At which biaxial strain in the (0001) plane does the band gap of InAlN2 (P3m1) reach 0.959 eV, within 0.006 eV? WC calculations in Elk are used to find out. The geometries come from a prior relaxation with PBEsol. The accessible settings are limited to -1.6, -0.8, 0, +0.8 and +1.6 %.

We start at -0.8 % and obtain 0.891 eV. The value is too low, but a single point gives no direction. At 0 % the result is 0.922 eV.

A linear estimate from the last two points gives about +0.95 %. The closest setting available, +0.8 %, gives 0.946 eV. A straight line through the two latest results crosses the target at roughly +1.23 %. With +1.6 % as the nearest available setting, the run gives 0.962 eV. With the result this close to 0.959 eV, within the tolerance, no further runs are needed. The search took four runs.